## Finding the biaxial strain in the (10-10) plane at which CdTe (wurtzite) reaches a target minimum direct gap

For CdTe (wurtzite), which biaxial strain in the (10-10) plane brings the minimum direct gap to 0.506 eV, within 0.010 eV? We calculate it with LDA, using CP2K. Any run has to use one of 0, +1, +2 and +3 %. Settings in between are not available.

The first calculation is at 0 %, and it gives 0.702 eV.

The first run used an end of the available range and gave a value above the target. Only settings on one side remain, so +2 % is run next. It gives 0.503 eV.

That is within the tolerance, so the search stops here.

Between the runs, a setting of about +1.97 % would hit 0.506 eV exactly.